Finding a crystal with a given density among crystals of two elements

Here the task was to find, among 12 crystals of two elements, a crystal with a density of 6.316 g/cm³ (tolerance 0.500 g/cm³). We worked through them one by one with PBEsol calculations in Quantum ESPRESSO. The table below gave the mean atomic mass of each candidate, known before the search started.

<table>
<tr><th>candidate</th><th>mean atomic mass (u)</th></tr>
<tr><td>SnC5 (P3m1)</td><td>29.79</td></tr>
<tr><td>ZrTi (P-6m2)</td><td>69.55</td></tr>
<tr><td>AlAu2 (P6_3/mmc)</td><td>140.31</td></tr>
<tr><td>MgSc (CsCl type)</td><td>34.63</td></tr>
<tr><td>LiF (rock salt)</td><td>12.97</td></tr>
<tr><td>SiGe4 (Imma)</td><td>63.72</td></tr>
<tr><td>LaPd3 (Cu3Au type)</td><td>114.54</td></tr>
<tr><td>Be5Co (F-43m)</td><td>17.33</td></tr>
<tr><td>Ca2Bi (I4/mmm)</td><td>96.38</td></tr>
<tr><td>Al3Rh (R-3m)</td><td>45.96</td></tr>
<tr><td>CdO (wurtzite)</td><td>64.20</td></tr>
<tr><td>W6C5 (C2/m)</td><td>105.74</td></tr>
</table>

Earlier work on crystals of two elements had shown that a higher mean atomic mass mostly meant a higher density, so we chose accordingly. The first candidate was LiF, and its density came out as 2.695 g/cm³. With the result below the target, we chose Al3Rh, which had a higher mean atomic mass at 45.96 u, and got 5.062 g/cm³. Going by a straight line through the two latest results, we wanted a mean atomic mass near 63.44 u. That pointed to SiGe4, with 63.72 u, which gave 4.777 g/cm³. For SiGe4 the value went the wrong way, which showed that mean atomic mass did not tell the whole story. The search continued. Since the result was below the target, we moved to a higher mean atomic mass and took ZrTi (69.55 u), which gave 5.904 g/cm³. That matched 6.316 g/cm³, which made this the crystal we had been after.